Which biaxial strain in the (100) plane gives Ti2NiIrSi2 (Pmn2_1) an in-plane stress of 7.8 GPa, within 1.0 GPa? Calculations with r2SCAN in VASP will tell us. Our options for the calculation are -3, -1.5, +1.5 and +3 %. Any answer has to be one of these.

Starting with +1.5 %, the result is 4.4 GPa. So far the result is too low. We know that more stretching needs more tensile stress. That points us to +3 %, which comes out at 8.1 GPa.

So we are within the tolerance of the target and can stop here. If we interpolate between the runs, we'd hit exactly 7.8 GPa at roughly +2.88 %.